Which strain along [010] under uniaxial stress gives Y2AlSi2 (Immm) a density of 4.19 g/cm³? We accept any result within 0.01 g/cm³. To find out, we run r2SCAN calculations in VASP 6.6.1. Only the following settings can be chosen for a run: 0, +1.5, +3 and +4.5 %.

Let us start with +4.5 %. The result is 4.16 g/cm³. The current value is too low. Here the physics helps, since stretching a crystal usually lowers its density. The next setting is therefore +1.5 %. It gives 4.23 g/cm³.

From the last two runs, a linear estimate gives about +3.2 %. The nearest available setting is +3 %. It yields 4.20 g/cm³. That is what we wanted. The target of 4.19 g/cm³ is reached within the tolerance, and the search ends after three runs.